The aim is to find the strain along [001] under uniaxial stress at which the band gap of GaSb (zinc blende) reaches 0.88 eV, within 0.01 eV. This is determined by calculations with G0W0@PBE in VASP 6.6.1. All structures were relaxed with LDA before these calculations. Calculations are available only at the following settings: -2.4, -1.6, -0.8 and 0 %.

A first calculation at −1.6 % gives 0.92 eV. The value is too high. One run does not indicate the direction, so a second run follows at −0.8 %, giving 0.96 eV. A linear estimate based on the last two runs points to about −2.40 %, and the nearest available setting, −2.4 %, yields 0.88 eV. The deviation from the target is within the tolerance. The search therefore ends.